**Finding the share of Si replaced by Ge that gives Si (diamond) a wanted Debye temperature**

Question: at what share of Si replaced by Ge is the Debye temperature of Si (diamond) equal to 376.0 K, within 10.0 K? Method: PBEsol calculations with the unnamed plane-wave code. Only the settings 0, 25, 50, 87.5 and 100 % are available for runs.

The search begins at 100 %, which gives 348.6 K. The first result, taken at an end of the range, was too low. That leaves settings on one side only, so we go on with 50 %, which yields 453.0 K. From the last two runs, a linear estimate puts the target at about 87 %. At 87.5 %, the nearest available setting, the result is 373.0 K. This is within the tolerance, so the search stops here.